### Search among crystals that contain oxygen for a given shear modulus

The question is which of 13 crystals that contain oxygen has a shear modulus of 41.30 GPa, within 2.00 GPa. The shear modulus is calculated for one candidate at a time with SevenNet-0 in SevenNet. Each candidate's formation energy, known from earlier calculations, appears in the following table.

| candidate | formation energy (eV/atom) |
|---|---|
| LiInSn2O6 (R3) | -1.724 |
| Sc2CdO4 (spinel) | -2.876 |
| Zr2SiSnO8 (I-4m2) | -2.681 |
| GdY3Al4O12 (Pm) | -3.339 |
| SiGeSn2O8 (I-4) | -1.812 |
| Sr4Hf3NbO12 (P-1) | -3.248 |
| GeTeO4 (Cmmm) | -1.165 |
| TaNb3O8 (Pmmm) | -2.504 |
| ZnGeSnO4 (Imma) | -1.262 |
| GaBi3O6 (R3) | -1.337 |
| Mg2Zn3O5 (Imm2) | -1.939 |
| In2Cd3O6 (R3m) | -1.268 |
| Hf5As5O2 (C2/m) | -1.400 |

The choice draws on earlier results for crystals that contain oxygen: those with a higher formation energy mostly show a lower shear modulus. Starting with Hf5As5O2, the calculation gives 25.26 GPa. With the result too low, Mg2Zn3O5 is chosen for its lower formation energy of -1.939 eV/atom. It yields 41.32 GPa. Its value matches the target of 41.30 GPa within the tolerance, so the search ends here.